The search described here concerns the biaxial strain in the (11-20) plane at which the in-plane stress of CdSnO3 (R32) attains −6.5 GPa, allowing a deviation of 0.6 GPa. It relies on calculations with MACE-MPA-0+D3(BJ), run in MACE. Calculations can be performed only at the following settings: -3, -1.5, +1.5 and +3 %.

The search begins at +3 %, where the result is 5.1 GPa. The result so far is too high. The relation that more stretching needs more tensile stress determines the side on which the search continues, and the calculation at −1.5 % yields −3.0 GPa.

The last two runs, joined by a straight line, indicate the target at roughly −3.4 %. The closest setting that can be used is −3 %, where the result is −6.5 GPa. This value lies within the tolerance, and the search concludes.

All of the runs are collected below, in the sequence in which they were made.

```
strain (%)	in-plane stress (GPa)
3	5.1
-1.5	-3.0
-3	-6.5
```